**Looking through crystals that contain scandium for a wanted volume per atom**

Which of 13 crystals that contain scandium has a volume per atom of 38.16 Å³, within 1.00 Å³? The volume per atom is calculated with PBE in VASP 6.6.1, one candidate at a time. Known mean atomic mass for all candidates:

| candidate | mean atomic mass (u) |
|---|---|
| ErSc2Sb3 (P3m1) | 103.7 |
| ScSb3S (R3) | 88.5 |
| ScB4 (P6/mmm) | 17.6 |
| ScBr (WC type) | 62.4 |
| Sc3Cu2 (P-3m1) | 52.4 |
| ScTa3F (P4/mmm) | 121.4 |
| ScAl3 (P6_3/mmc) | 31.5 |
| ScGa3N2 (P3m1) | 47.0 |
| ScGa2AsP2 (P6/mmm) | 53.5 |
| Sc2SnSe5 (P4mm) | 75.4 |
| ScH3Br2 (P-3m1) | 34.6 |
| K3ScBr6 (Fm-3m) | 64.2 |
| ScGaTeSe2 (P3m1) | 80.0 |

In earlier results for crystals that contain scandium, a larger volume per atom was mostly found together with a higher mean atomic mass. This steers the choice.

Started with Sc3Cu2. Its volume per atom comes out at 20.00 Å³.

That is below the target. Moved to a higher mean atomic mass with ErSc2Sb3, at 103.7 u. Result: 37.67 Å³.

This is the crystal sought (target 38.16 Å³). Search stopped after two runs.